At what strain along [100] under uniaxial stress does the band gap of Al2SiO5 (P-1) reach 6.69 eV, within 0.01 eV? Calculations with r2SCAN+D4 in VASP are used to answer this. Before these calculations, the structures were relaxed with r2SCAN. Only the settings -2.4, -1.6, -0.8 and 0 % may be used for the runs.

Starting at -1.6 %, one obtains 6.73 eV. Since the result is too high and its trend with the setting is not yet known, a further run follows at -0.8 %, with 6.69 eV. This falls within the tolerance of the target, so the search ends.